Goal: find the share of Sr replaced by Ba at which the mean nearest-neighbour distance of SrCl2 (fluorite) reaches 2.976 Å, within 0.007 Å. Calculations with LDA in SIESTA 5.4.2. We can compute at 0, 25, 50, 75 and 100 %, and at no setting in between.

At 75 % the result is 3.011 Å. Too high, and the direction is not yet known. Second run at 50 %: 2.994 Å.

Straight-line estimate: 24 %. Next run at 25 %, the nearest available, returns 2.975 Å. That meets the target of 2.976 Å within tolerance. Search closed after three runs.